# Which biaxial strain in the (11-20) plane gives MgGeO3 (R32) the right in-plane stress

Here we're looking for the biaxial strain in the (11-20) plane that gives MgGeO3 (R32) an in-plane stress of 2.379 GPa, within 0.500 GPa. The calculations are done with MACE-MPA-0 in MACE. Keep in mind that the choices are -1.6, -0.8, +0.8 and +1.6 %. We can't do a run at any other setting.

First try: +1.6 %, which gives 4.812 GPa. So far the result is too high. The physics helps here: more stretching needs more tensile stress. Following that, we pick −0.8 %, which comes out at −2.646 GPa. A straight line through the last two runs hits the target at about +0.82 %. The nearest setting we can use is +0.8 %, which gives 2.478 GPa. This is close enough to 2.379 GPa, within the tolerance, so the search is done after three runs.